We sought, among 12 crystals of three elements, a crystal with a bulk modulus of 207.8 GPa, within 6.0 GPa. The bulk modulus was calculated for one candidate at a time with PBEsol+U in VASP. The volume per atom of each candidate, as known from earlier calculations, is listed in the table below.

| candidate | structure | volume per atom (Å³) |
|---|---|---|
| HgZnTe2 | P-4m2 | 30.9 |
| TiSiO4 | I-4m2 | 10.3 |
| FeAsI | Pmn2_1 | 19.0 |
| HfPbO3 | cubic perovskite | 13.8 |
| ScNiSb | half-Heusler | 17.9 |
| FeSbI | Pmn2_1 | 21.5 |
| FePI | Pmn2_1 | 17.5 |
| MoPbO3 | cubic perovskite | 12.6 |
| CrPbO3 | cubic perovskite | 11.4 |
| TiGeO4 | Cmmm | 10.2 |
| GeSnO4 | Cmmm | 10.9 |
| ScNiBi | half-Heusler | 19.1 |

For crystals of three elements, earlier calculations indicate that the bulk modulus is mostly lower where the volume per atom is larger. This relation informed the order in which candidates were examined.

1. Starting with FePI, the calculated bulk modulus is 94.2 GPa.
2. The result is under the target, so we moved to TiGeO4, a crystal with a smaller volume per atom (10.2 Å³). Its value is 229.4 GPa.
3. A straight line through the last two results puts the target at a volume per atom of about 11.4 Å³. Of the remaining candidates, CrPbO3 comes closest (11.4 Å³), and it gives 184.5 GPa.
4. This is too low, so a crystal with a smaller volume per atom was chosen next: TiSiO4, with a volume per atom of 10.3 Å³. It gives 210.4 GPa.

This crystal meets the requirement, and no further candidates were examined.